# TiO2 (rutile): the biaxial strain in the (110) plane required for a given density

What biaxial strain in the (110) plane brings the density of TiO2 (rutile) to 4.05 g/cm³, within 0.01 g/cm³? This was settled by calculations with PBE, using GPAW. No runs can be made at settings other than -1.2, 0, +1.2 and +2.4 %.

A value of 4.13 g/cm³ was obtained from the first run, at 0 %.

So far the value is too high. The next setting, +2.4 %, was picked on the side indicated by the fact that stretching a crystal usually lowers its density, and it gave 3.98 g/cm³.

The last two runs, joined by a straight line, reach the target at about +1.3 %. The run at +1.2 %, the nearest available setting, gave 4.05 g/cm³.

The tolerance is met by this value, so the search was concluded.